### Search over pressure for a target volume per atom in Co4Si3Ge (P2_1)

The task is to find the pressure at which the volume per atom of Co4Si3Ge (P2_1) reaches 10.74 Å³, within 0.02 Å³, using SevenNet-0 calculations in SevenNet 0.13.0. The available settings were limited to 0, 2.5, 5, 7.5 and 10 GPa.

The first run, at 0 GPa, gives 11.24 Å³.

So far the result is too high, and because pressure lowers the volume per atom, the search moves to 2.5 GPa. There the calculation gives 11.10 Å³.

From a linear estimate through the last two runs, the target lies near 8.9 GPa, so the next run is at 10 GPa, the closest setting available. It gives 10.75 Å³.

With this value inside the tolerance, the search stops after three runs.